## A target band gap among crystals that contain tin

We look for a crystal among 15 crystals that contain tin whose band gap is 1.87 eV, to within 0.10 eV. Candidates are calculated one by one with HSE06 in VASP. The structures used here are not relaxed with the same method. They were relaxed earlier with PBE. The mean atomic mass of each candidate is already known and is listed below.

| candidate | structure | mean atomic mass (u) |
|---|---|---|
| TiSiSn2O8 | Immm | 36.8 |
| BaTiSnPbO6 | Pm | 60.7 |
| SnPbSeS | R3m | 109.2 |
| ZnSnSeC | I2_12_12_1 | 68.8 |
| ZrSnO4 | I4_1/amd | 45.7 |
| SnO2 | I4_1/amd | 50.2 |
| CaTi2SnO6 | P4/mmm | 35.1 |
| Ca2TiSnO6 | Amm2 | 34.3 |
| SnPb3Te4 | Pm-3m | 156.3 |
| LuSc3Au4Sn4 | P-43m | 131.0 |
| MgSnPb4S6 | P2/m | 97.0 |
| Sc2GeSnTe5 | Cm | 102.1 |
| Ba2Sn3PbO9 | P4/mmm | 65.5 |
| HfTi2SnO8 | P3m1 | 43.4 |
| RbLaSn2O6 | P4/mmm | 55.8 |

For crystals that contain tin, earlier results suggest that a higher mean atomic mass usually comes with a smaller band gap, and the search follows this.

Starting with Ba2Sn3PbO9, we obtain 2.24 eV.

Since the result exceeds the target, the next choice is MgSnPb4S6, whose mean atomic mass of 97.0 u is higher. It yields 0.53 eV.

A straight line through the two latest results meets the target at a mean atomic mass of about 72.3 u, so the next candidate is ZnSnSeC, at 68.8 u. It yields 0.58 eV.

No candidate was found. Going by the results collected and the rule used to choose candidates, a crystal that meets the target would have a mean atomic mass between 65.5 u and 68.8 u. None of the candidates still untried falls there. The best result, 2.24 eV, belongs to Ba2Sn3PbO9.